### Strain normal to the plane of ReMo3S8 (Pmm2) as a function of biaxial strain in the (010) plane

Task: find the biaxial strain in the (010) plane at which ReMo3S8 (Pmm2) has a strain normal to the plane of 0.8 %, within 0.1 %. The runs use r2SCAN+D3(BJ) in VASP. We can run the calculation at -1.6, -0.8, +0.8 and +1.6 % only.

We begin at +0.8 % and get -0.4 %.

The result is too low. Recall that a crystal that is stretched in a plane usually gets thinner across it. We therefore try -1.6 % and get 0.8 %. The value lies within the tolerance, so we stop.